Log: volume per atom of ZrC (rock salt) as a function of share of Zr replaced by Ta

Question for this entry: at which share of Zr replaced by Ta does the volume per atom of ZrC (rock salt) come to 11.79 Å³ (within 0.09 Å³)? I answer it with PBEsol runs in the unnamed code. The settings open to me are 0, 25, 50, 75 and 100 %, and nothing else.

Starting at 25 %, I get 12.20 Å³. Too high. With a single point I cannot tell the direction, so I tried 75 % as well and got 11.31 Å³. By a straight line through the last two results, the target lies at about 48 %. I ran the nearest setting, 50 %, and got 11.73 Å³. Close enough to 11.79 Å³. Search done.